# Screening crystals that contain indium by effective electron mass

Goal: an effective electron mass of 0.295 mₑ, within 0.010 mₑ, among 12 crystals that contain indium. The effective electron mass comes from LDA calculations in SIESTA 5.4.2, one candidate at a time. Below, the candidates are listed with their band gap, taken from earlier calculations.

```
candidate        structure  band gap (eV)
Sc2GaInS6               R3          0.761
Al4Ga2In2Te3Se5         Pm          0.700
Sc3Al2InN6            P3m1          1.905
ScInO3                 R3c          2.818
Al2Ga2InAs5             Cm          0.786
YIn5N6               P-3m1          0.560
AlIn3N4               P3m1          0.422
Al3InCd2O8            R-3m          1.967
YInGe2O7                C2          2.820
Ga4In4As3P5             P1          0.554
ZnInPS                 R3m          0.822
In4Si2GeSnO14           Cm          2.147
```

For crystals that contain indium, earlier results suggest that a larger band gap mostly goes with a larger effective electron mass, and the choice of candidates follows this.

First candidate: Al3InCd2O8, with an effective electron mass of 0.267 mₑ.

That is too low, so the next candidate should have a larger band gap: In4Si2GeSnO14, with 2.147 eV. It gives 0.289 mₑ.

The search is complete after two runs, since this crystal is the one that was looked for.